The volume per atom of W2Se3S (Pmn2_1) is to be brought to 18.58 Å³, within 0.03 Å³, by adjusting the biaxial strain in the (001) plane. Each run is a PBE+D3(BJ) calculation in VASP. The available runs are limited to the settings -2.25, -1.5, -0.75 and 0 %.

At 0 %, the starting point, the result is 19.27 Å³.
The search has so far produced a value that is too high. Because stretching a crystal usually gives it more volume, it proceeds to -1.5 %, where the result is 18.80 Å³.
A linear estimate from the last two results places the target near -2.20 %. The closest setting that can be used is -2.25 %, which yields 18.57 Å³.
This falls within the tolerance of the target, so the search ends.